Target: a minimum direct gap of 3.299 eV for AlN (zinc blende), within 0.020 eV, to be reached by adjusting the thickness of a film with (110) faces. Runs use r2SCAN in VASP 6.6.1. Runs are possible only at 4.6, 6.2, 7.7 and 9.3 Å.

Run one is at 4.6 Å and gives 2.699 eV.

First run at an end of the range: too low. Remaining settings all lie on one side, and 6.2 Å is next, with 3.248 eV.

Right direction, but too short a step. Going further, to 7.7 Å, gives 3.300 eV.

Close enough to 3.299 eV, and the search stops here.